# Adjusting biaxial strain in the (10-10) plane to reach a target minimum direct gap for InAlN2 (P3m1)

To identify the biaxial strain in the (10-10) plane giving a minimum direct gap of 0.999 eV (tolerance 0.004 eV) for InAlN2 (P3m1), we performed PBEsol calculations in VASP at several settings. Runs are available at -3.6, -2.4, -1.2 and 0 % and at no other settings.

A calculation at 0 % gives a value of 0.932 eV. Since the first run was made at an extreme setting and the value obtained was too low, the remaining settings all lie on one side. Of these, −2.4 % is the next, and it gives 1.000 eV.

As this falls within the tolerance, the search stops, having taken two runs in total. Interpolated between the calculated settings, the exact value 0.999 eV lies at approximately −2.36 %.